Finding which of the crystals that contain silicon reach a wanted refractive index

Among 10 crystals that contain silicon, a crystal with a refractive index of 2.23 is sought, with a tolerance of 0.02. Each candidate is calculated in turn, using PBE in VASP.

The table below lists the band gap for each candidate. The values come from earlier calculations.

| candidate | band gap (eV) |
|---|---|
| Si3N4 (P6_3/m) | 4.2 |
| Hf2SiPbO8 (I-4m2) | 2.0 |
| Ti3SiO8 (C2/m) | 1.5 |
| Si3Ge3N8 (P-6) | 3.0 |
| SiO2 (Fd-3m) | 5.4 |
| LuNbSi2O8 (I-4m2) | 2.7 |
| ZnSiO3 (R32) | 3.0 |
| SnSiO4 (C222_1) | 2.9 |
| SiSb2O7 (P6_3/m) | 1.8 |
| Si2N2O (Cmc2_1) | 4.9 |

The choice of candidates rests on earlier results for crystals that contain silicon. In these, the refractive index is mostly lower where the band gap is larger.

Beginning with Si3N4, the calculated refractive index is 2.07. Since the result is too low, Si3Ge3N8 is chosen next for its smaller band gap of 3.0 eV. It yields 2.17. A straight line through the last two points indicates a band gap of about 2.3 eV, and Hf2SiPbO8, whose band gap of 2.0 eV is the nearest among the rest, returns 2.22. This crystal is therefore the one that was sought.